Finding the strain along [0001] under uniaxial stress that gives HfB2 (P6/mmm) the volume per atom we want

For HfB2 (P6/mmm), we look for the strain along [0001] under uniaxial stress that brings the volume per atom to 9.92 Å³, within 0.01 Å³. Each run uses PBEsol in VASP. The settings we can actually compute are 0, +1, +2 and +3 %, and that is the full list.

Running first at 0 %, we get 9.73 Å³.

Right now we are too low. Here the physics helps: stretching a crystal usually gives it more volume. That points us to +1 %, which gives 9.79 Å³.

A straight line through the last two runs hits the target at about +3.2 %. The nearest setting we can use is +3 %, and it gives 9.92 Å³.

We are within the tolerance now, so we can stop. In total it takes three runs.